We search 12 crystals that contain platinum for an elastic constant C13 of 24.9 GPa, allowing 0.7 GPa. The elastic constant C13 of each candidate is computed separately with rVV10 in the unnamed code.

Known values of the volume per atom, from earlier calculations, are as follows:

```
candidate  structure  volume per atom (Å³)
Pt4SeS3O4       P3m1                  15.1
NbPt3S8        P-3m1                  20.0
PtTeSe         P-3m1                  24.1
Pt3SnS8        P-3m1                  20.2
NiPtO4         P-3m1                  11.1
Pt4Se3SO4       P3m1                  15.6
PtS2       CdI2 type                  19.1
PtSn3Se8       P-3m1                  25.5
PtSO            P3m1                  14.8
PtSe2      CdI2 type                  21.8
ZrPt3S8        P-3m1                  20.4
PtSnSe2S2       P3m1                  22.8
```

Candidates are chosen using a trend seen in earlier results for crystals that contain platinum. Those with a larger volume per atom mostly show a lower elastic constant C13. The first candidate is NiPtO4, and its elastic constant C13 comes out as 31.5 GPa. This is too high, so the next candidate has a larger volume per atom: PtSO, with 14.8 Å³. It gives 40.3 GPa. With PtSO, the result moved away from the target despite its volume per atom. The volume per atom is therefore not all that counts, and we continue. Since the value is above the target, we turn to PtSnSe2S2, with a larger volume per atom of 22.8 Å³. It returns 26.9 GPa. From the last two results, a linear estimate points to a volume per atom of roughly 24.0 Å³. Among those left, PtTeSe is closest with 24.1 Å³. It returns 35.5 GPa. Against the rule of thumb, PtTeSe took the value further from the target. The volume per atom alone does not decide the outcome, and we go on. Since the value is above the target, we turn to PtSn3Se8, with a larger volume per atom of 25.5 Å³. It returns 25.0 GPa. With this, the crystal that was looked for is found.